Band gap of SiGe2SnO8 (Pmmm) as a function of strain along [010] under uniaxial stress: locating a target value

Using SIESTA with PBE, a series of runs is made to locate the strain along [010] under uniaxial stress at which the band gap of SiGe2SnO8 (Pmmm) matches 0.84 eV to within 0.01 eV. It should be borne in mind that the workflow permits runs at -2, -1, 0, +1 and +2 % alone.

The search begins at -1 %, where the value is 1.01 eV.

Too high so far. A second run, needed to establish the direction, is made at +1 % and returns 0.89 eV.

A straight line through the last two runs reaches the target at about +1.8 %. The nearest available setting is +2 %, which gives 0.84 eV.

With this the target of 0.84 eV is met to within tolerance, and no further runs are needed.